**Screening crystals that contain cobalt by elastic constant C11**

The question is which of 12 crystals that contain cobalt has an elastic constant C11 of 220 GPa, to within 6 GPa. We answer it with MACE-MPA-0 calculations in MACE 0.3.16, one candidate at a time. We collect the volume per atom of the candidates, taken from earlier calculations, in the following table.

| candidate | structure | volume per atom (Å³) |
|---|---|---|
| Co2NiCu | R3m | 11.2 |
| CoCu | P-3m1 | 11.4 |
| Al3CoCu3 | R3m | 12.9 |
| CoCu9Pt2 | P4/mmm | 12.6 |
| Fe4Co3Ni | Im-3m | 11.7 |
| HfTa2NbAl2Co6 | P3m1 | 13.5 |
| MnCo2Ni2W5 | P4/mmm | 13.3 |
| Co3Ni4Si4 | P3m1 | 11.4 |
| Fe2CoPt | P4mm | 12.9 |
| Co3Au3Ru2 | P4mm | 14.5 |
| Sc2AlCo | P4/mmm | 17.2 |
| ErCoAuB2 | I-4m2 | 12.6 |

We rely on earlier results for crystals that contain cobalt, in which a larger volume per atom mostly accompanies a lower elastic constant C11, to select among the candidates. For Fe4Co3Ni, the first candidate, we obtain an elastic constant C11 of 257 GPa. Since the result is too high, the next candidate has a larger volume per atom. For ErCoAuB2 (12.6 Å³), we obtain 239 GPa. The last two results place the target at a volume per atom of about 13.6 Å³ on a straight line. Nearest among the remaining crystals is HfTa2NbAl2Co6 (13.5 Å³), which gave 320 GPa. For HfTa2NbAl2Co6, the value departs from the target instead of approaching it, so volume per atom only partly guides the choice. We proceed with further candidates. Being above the target, this points to a crystal with a larger volume per atom, and Sc2AlCo, at 17.2 Å³, yields 145 GPa. This is too low, so we turn to a crystal with a smaller volume per atom: Co3Au3Ru2, with 14.5 Å³, gives 220 GPa. This crystal is the one sought, and the search ends.